### AlGa2InSb4 (Pmm2): reaching a target minimum optical phonon frequency by varying the pressure

At which pressure does the minimum optical phonon frequency of AlGa2InSb4 (Pmm2) reach 37.0 cm⁻¹, within 0.6 cm⁻¹? We answer this with calculations using r2SCAN in the unnamed code. Settings in between cannot be run. The allowed settings are 0, 2, 4 and 6 GPa.

We begin with 0 GPa. This gives 43.3 cm⁻¹. The first run used the setting at one end of the range, and its result was too high. Only settings on one side of it are left. The next run uses 2 GPa. It gives 40.6 cm⁻¹. Draw a straight line through the last two results. It meets the target near 4.7 GPa. The closest setting we can use is 4 GPa, which gives 37.0 cm⁻¹. The value lies within the tolerance. We stop after three runs.

The next table collects the runs described so far. They are listed in the order they were made.

| pressure (GPa) | min. optical phonon at Γ (cm⁻¹) |
|---|---|
| 0 | 43.3 |
| 2 | 40.6 |
| 4 | 37.0 |